Calculations with r2SCAN, run in VASP 6.6.1, are used to find the biaxial strain in the (110) plane that gives GaAl3N4 (P-4m2) a volume per atom of 10.257 Å³ within 0.020 Å³. Only the settings -3.6, -2.4, -1.2 and 0 % are available for runs.

A first run is made at 0 %. It gives 10.658 Å³. As stretching a crystal usually gives it more volume, and the present result is too high, the setting −1.2 % lies on the appropriate side. Its run gives 10.531 Å³. A straight line through the last two runs reaches the target at about −3.8 %. The nearest setting available is −3.6 %, which gives 10.253 Å³. The result lies within the tolerance of the target value, so the search is complete after three runs.